# Tuning the band gap of NaF (rock salt) by changing the volume per atom

The task was to find the volume per atom that brought the band gap of NaF (rock salt) to 6.37 eV, within 0.02 eV. Each run was a PBE+D4 calculation done in VASP. We could only run calculations at 12.288, 12.541, 12.623 and 13.056 Å³, so we limited the search to these settings.

At 13.056 Å³, the first calculation gave 6.05 eV. We had started at one end of the range, and the result there was already too low. Because no setting lay further out on that side, the search could only continue in the other direction. The next run used 12.541 Å³ and returned 6.26 eV. Using a linear estimate from the last two runs, we expected the target at about 12.271 Å³. The run at 12.288 Å³, the nearest available setting, gave 6.37 eV. This was within the tolerance, so the search stopped here.